Searching crystals that contain bromine for a target density

There are 14 crystals that contain bromine to choose from. We want one with a density of 9.6 g/cm³, give or take 0.1 g/cm³. We calculate one candidate at a time with PET-MAD-S 1.6 in UPET.

The following table lists the mean atomic mass of the candidates, which is already known.

| candidate | mean atomic mass (u) |
|---|---|
| NaBr (P6_3/mmc) | 51.4 |
| AuBr (rock salt) | 138.4 |
| KZrPBr2 (P-6m2) | 64.2 |
| KNa2SbBr6 (P4/m) | 68.6 |
| K2HBrO (P2_1/m) | 35.0 |
| Sc2PBr (P4/mmm) | 50.2 |
| Cu3I2Br (Cm) | 87.4 |
| ZrBrCl (P4/nmm) | 68.9 |
| K2GeSnBr6 (Pm) | 74.9 |
| SrBrF (P4/nmm) | 62.2 |
| K3BrO (Pm-3m) | 42.6 |
| CsSnBrCl2 (P4/mmm) | 80.5 |
| KAuBr2 (P-3m1) | 99.0 |
| Na4Br3Cl (Pm-3m) | 45.9 |

Earlier results for crystals that contain bromine show a trend. Those with a higher mean atomic mass mostly have a higher density. I used this to choose the next candidate. First we calculate Cu3I2Br. It gives 5.7 g/cm³. The result is below the target. The next candidate should have a higher mean atomic mass. We choose AuBr, at 138.4 u. It gives 9.6 g/cm³. This is within the tolerance. So this crystal is the one, found after two runs.